## A crystal with a chosen density among crystals that contain hafnium

Task: among 15 crystals that contain hafnium, find one with a density of 7.171 g/cm³, within 0.300 g/cm³. Method: r2SCAN. Program: VASP. One candidate per run. For every candidate, the mean atomic mass is known in advance. It is listed below.

| candidate | structure | mean atomic mass (u) |
|---|---|---|
| Ba2HfO4 | I4/mmm | 73.88 |
| Zr2Hf3TiN6 | C2/m | 70.82 |
| Hf3TiN4 | R-3m | 79.92 |
| HfAl | P4/mmm | 102.74 |
| Hf3GeO8 | P312 | 61.34 |
| Zr2HfTi3N6 | Cm | 49.05 |
| Zr3HfSi4S4 | I4mm | 57.73 |
| Hf4Al3 | P6/mmm | 113.56 |
| HfTiRu2N2 | Pm | 76.09 |
| Sr3Hf2TaO9 | P4/mmm | 62.99 |
| HfAlNi2 | Heusler | 80.71 |
| Hf3MoN4 | Imm2 | 85.93 |
| HfSiO4 | I4_1md | 45.10 |
| Hf2GaPt | Pmmm | 155.45 |
| HfTi2Nb2N5 | R3m | 53.01 |

The choice uses a trend seen before in crystals that contain hafnium. Crystals of this kind with a higher mean atomic mass mostly have a higher density.

Run 1 is for HfAl. It gives 9.199 g/cm³.

Too high. So the next candidate has a lower mean atomic mass. This is HfAlNi2, at 80.71 u. Result: 9.765 g/cm³.

This step went away from the target, although the rule of thumb said otherwise. So the mean atomic mass does not explain everything. HfAlNi2 is set aside, and the search continues. As the value exceeded the target, HfTi2Nb2N5, whose mean atomic mass is lower at 53.01 u, was calculated next and gave 8.442 g/cm³.

The result is too high. Next is a crystal with a lower mean atomic mass: HfSiO4, with 45.10 u. It gives 7.403 g/cm³.

This is the crystal we were looking for. No further candidate is needed.